The task is to find which of 13 crystals of three elements has a band gap of 4.182 eV, within 0.100 eV. The band gap is calculated for one candidate at a time with mBJ in VASP 6.6.1. The crystal structures were relaxed beforehand with a different method, PBEsol. Each candidate's mean atomic mass is available in advance and appears in the table below.

```
candidate,structure,mean atomic mass (u)
LiInO2,R-3m,38.44
GaInP2,R3m,61.62
CuCrO2,C2/m,36.88
LuPtSb,half-Heusler,163.94
PbZrO3,cubic perovskite,69.28
InAlN2,Cm,42.45
GaInO3,R3c,46.51
GaInN2,R3m,53.14
Hf5SiN8,R-3m,73.76
Mg3SeS2,I-4m2,36.00
MgTiO3,R3c,24.03
B8PN7,P3m1,13.47
MgSnN2,P3m1,42.76
```

Among crystals of three elements, a higher mean atomic mass mostly goes with a smaller band gap, according to earlier results. This guides the choice of candidates.

1. The first candidate is GaInO3, with a band gap of 3.832 eV.
2. The result lies below the target. Next is LiInO2, whose mean atomic mass of 38.44 u is lower, and the calculation gives 4.246 eV.

This crystal meets the target of 4.182 eV, found after two runs.